We have 12 crystals that contain calcium, and we want to find one with an effective electron mass of 0.248 mₑ, within 0.020 mₑ. The effective electron mass is calculated with WC in FLEUR MaX-R8.1, one candidate at a time. The atomic positions and cell shapes come from an earlier relaxation with PBEsol. The following table gives one value per candidate: its minimum direct gap, as found in earlier calculations.

| candidate | structure | minimum direct gap (eV) |
|---|---|---|
| CaClF | P4/nmm | 5.52 |
| CaAgTeF | P4/nmm | 1.33 |
| CaHfS3 | P3m1 | 1.44 |
| Ca2BiCl | P3m1 | 1.01 |
| Ca3AsI3 | Pm-3m | 1.19 |
| RbCaBr3 | cubic perovskite | 4.39 |
| CaMoPb2O6 | Fm-3m | 1.77 |
| Ca2AsCl | R-3m | 1.40 |
| CaSe | rock salt | 2.85 |
| CaTa2O6 | P-31m | 4.22 |
| Ca2RuH6 | Fm-3m | 2.39 |
| CaMg2Sb2 | P-3m1 | 1.39 |

Let us use what is already known about crystals that contain calcium. For these crystals, earlier results show that a larger minimum direct gap mostly comes with a larger effective electron mass, and this helps us decide which candidate to try.

We begin the search with Ca3AsI3. The result is 0.332 mₑ.

To bring the value down, a crystal with a smaller minimum direct gap is needed. Ca2BiCl, with a minimum direct gap of 1.01 eV, gives 0.237 mₑ.

Because this result is within the tolerance, this crystal is the one we were looking for.